For CoSi2 (fluorite), the pressure is sought at which the product of resistivity and mean free path equals 8.924 ×10⁻¹⁶ Ω m² within 0.010 ×10⁻¹⁶ Ω m². All runs use PBEsol in VASP 6.6.1. Runs exist for 0, 3, 6 and 12 GPa only.

Starting at 0 GPa yields 9.202 ×10⁻¹⁶ Ω m². Too high a value at the very first setting, which lies at one end of the range, leaves settings on one side only. Of these, 6 GPa is tried next and gives 9.046 ×10⁻¹⁶ Ω m². Drawing a straight line through the two latest results puts the target near 10.7 GPa. At 12 GPa, the nearest setting, the result is 8.921 ×10⁻¹⁶ Ω m². That result meets the target of 8.924 ×10⁻¹⁶ Ω m² within the tolerance, so no further runs are needed.